There are 10 crystals that contain tungsten to choose from. The target is an effective electron mass of 2.810 mₑ, with a tolerance of 0.090 mₑ. The candidates are calculated one after another with mBJ in VASP. The crystal structures had been relaxed with r2SCAN before these calculations.

Earlier calculations provide the minimum direct gap of all candidates. These values are listed below.

| candidate | structure | minimum direct gap (eV) |
|---|---|---|
| WSnO5 | C2 | 3.477 |
| SrWO4 | I4_1/a | 5.495 |
| WPb3O6 | Fm-3m | 1.315 |
| WO3 | Cmcm | 2.520 |
| MgWO4 | P2/c | 4.292 |
| Ba3WO6 | Fm-3m | 3.800 |
| Sr3WO6 | Fm-3m | 4.010 |
| MgCdWGeO6 | R3 | 2.233 |
| CaWS4 | I4_1/a | 1.425 |
| CaWSe4 | I4_1/a | 0.859 |

We use a trend to guide the search. For crystals that contain tungsten, earlier results link a larger minimum direct gap to a larger effective electron mass in most cases. I started with CaWSe4. The calculation gives 0.911 mₑ. This result is too low. So the next candidate should have a larger minimum direct gap. I chose WSnO5, with a minimum direct gap of 3.477 eV. It gives 1.691 mₑ. Since the value is too low, the search moves to a larger minimum direct gap. The next candidate is SrWO4, with 5.495 eV. It gives 4.000 mₑ. Following a linear estimate, the target should lie at a minimum direct gap of about 4.455 eV. No remaining crystal is closer to this than MgWO4, at 4.292 eV. Its result is 2.761 mₑ. The target of 2.810 mₑ is met within the tolerance. The search over crystals took four runs.